The goal is an effective hole mass of 0.22 mₑ, within 0.01 mₑ. There are 11 crystals that contain tellurium to choose from, and each is calculated with PBEsol in VASP 6.6.1 only when needed.

For each candidate, the band gap was obtained in earlier calculations. The values are collected here.

\begin{tabular}{lrr}
\hline
candidate & structure & band gap (eV) \\
\hline
Zn3HgTe4 & Cm & 0.57 \\
Cd3TeSe2 & I-4m2 & 0.39 \\
Mg6Te5Se & P3m1 & 1.95 \\
Cd6Te4SeS & Cm & 0.51 \\
NaGa2AgTe4 & I-4 & 0.71 \\
Cd3Te2S & Imm2 & 0.49 \\
Zn5Te3Se2 & I-4m2 & 0.96 \\
Cd8Te6SeS & Cm & 0.37 \\
Zn3Cd3Te4Se2 & Pm & 0.33 \\
LaScB2Te6 & R-3 & 0.73 \\
Al2Te3 & I4\_1md & 1.56 \\
\hline
\end{tabular}

To pick the next candidate, we use a trend seen in earlier results for crystals that contain tellurium: a larger band gap mostly comes with a larger effective hole mass.

1. The search begins with Cd3TeSe2, whose effective hole mass is 0.12 mₑ.
2. With the value below the target, LaScB2Te6 is chosen for its larger band gap of 0.73 eV. It yields 0.35 mₑ.
3. Taking a straight line through the last two points, the target falls at a band gap of about 0.54 eV. Nearest among the rest is Zn3HgTe4 at 0.57 eV, giving 0.14 mₑ.
4. From a linear estimate based on the last two results, the target lies near a band gap of 0.63 eV. We take NaGa2AgTe4 (0.71 eV) and get 0.22 mₑ.

The search among the candidates therefore ends with this crystal, whose result lies within the tolerance.